At which biaxial strain in the (010) plane the density of MoB (Cmcm) reaches 8.491 g/cm³, within 0.007 g/cm³, is determined below by a series of PET-OMat-S calculations in UPET. The available runs are restricted to the settings -0.5, 0, +0.5 and +1 %.

The initial run is made at 0 % and gives 8.537 g/cm³. It is known that stretching a crystal usually lowers its density. With the present value too high, the appropriate next setting is +0.5 %, and it gives 8.490 g/cm³. This meets the target within the tolerance, and the search is concluded.